The goal is a density of 15.42 g/cm³ for Ta6CN2 (C2/m), within 0.04 g/cm³. We vary the biaxial strain in the (001) plane and calculate with PBEsol in Quantum ESPRESSO. Calculations are available only at -2.4, -1.2, 0, +1.2 and +2.4 %.

At +2.4 %, the result is 15.25 g/cm³. Because stretching a crystal usually lowers its density, a result that is too low points to 0 %. That setting gives 15.59 g/cm³. A straight line through the last two points meets the target near +1.2 %. We take +1.2 %, the nearest setting, which gives 15.42 g/cm³. The tolerance is met, and the search ends here.

The table below lists all runs in the order in which they were made.

| strain (%) | density (g/cm³) |
|---|---|
| 2.4 | 15.25 |
| 0 | 15.59 |
| 1.2 | 15.42 |